# Finding the pressure at which Cr2MoO9 (P4/mmm) reaches a chosen density

Our question concerns Cr2MoO9 (P4/mmm): for which pressure is its density equal to 3.866 g/cm³, within a tolerance of 0.009 g/cm³? We answer it by calculation, using UPET 0.3.1 with PET-MAD-S 1.6. The calculations can be carried out only at the following settings: 0, 2.5, 5 and 10 GPa.

At 5 GPa, the calculated value is 3.961 g/cm³.

The value so far is too high. We know that pressure raises the density, so the next setting to try is 2.5 GPa. It gives 3.917 g/cm³.

If we draw a straight line through the last two runs, it meets the target at roughly -0.4 GPa. We therefore take the nearest available setting, 0 GPa, and obtain 3.872 g/cm³.

This is within the tolerance of the target, so the search ends here after three runs.